Tuning the Young's modulus of C (diamond) through the pressure

Using Quantum ESPRESSO 7.5 and PBEsol, we look for the pressure at which the calculated Young's modulus of C (diamond) equals 1208.8 GPa, allowing a deviation of 3.0 GPa. Only 0, 3, 6, 9 and 12 GPa are available as settings for the runs, and any answer must be chosen from among them.

At 0 GPa, where we start, the calculation gives 1140.5 GPa. Run one took an extreme setting and fell short. Settings on one side are all that is left. Trying 6 GPa gives 1174.5 GPa. The linear estimate based on the last two runs is about 12.1 GPa. Since 12 GPa is the nearest setting we have, we run there and find 1207.3 GPa. The result is within the accepted tolerance, so we can stop.

The following table gathers the runs just described, keeping the order in which they were done.

| pressure (GPa) | Young's modulus (GPa) |
|---|---|
| 0 | 1140.5 |
| 6 | 1174.5 |
| 12 | 1207.3 |